### Looking among crystals of space group R3m that contain selenium for a given formation energy

I go through 10 crystals of space group R3m that contain selenium one by one, calculating the formation energy with LDA in Quantum ESPRESSO, until one is within 0.020 eV/atom of -0.354 eV/atom. The mean nearest-neighbour distance of every candidate is known from earlier calculations. I list them here.

```
candidate    mean nearest-neighbour distance (Å)
Zn3Cd2Se2S3                                2.365
CdPbSe2                                    2.675
Cd2Sn2Se3S                                 2.797
CdHgSeS                                    2.540
Al2TeSe                                    2.531
In2TeSe                                    2.711
ZnCdSe2                                    2.461
KNbSe3                                     2.612
Zn5Se2S3                                   2.322
ZnHgTeSe                                   2.560
```

Among crystals of space group R3m that contain selenium, a larger mean nearest-neighbour distance has mostly gone with a higher formation energy in earlier results, so I let the mean nearest-neighbour distance guide my choice.

First candidate: KNbSe3. Its formation energy comes out as -0.788 eV/atom. The result is too low. Next is In2TeSe, with a mean nearest-neighbour distance of 2.711 Å, which is larger. It gives -0.359 eV/atom. This is the crystal sought. Search finished after two runs.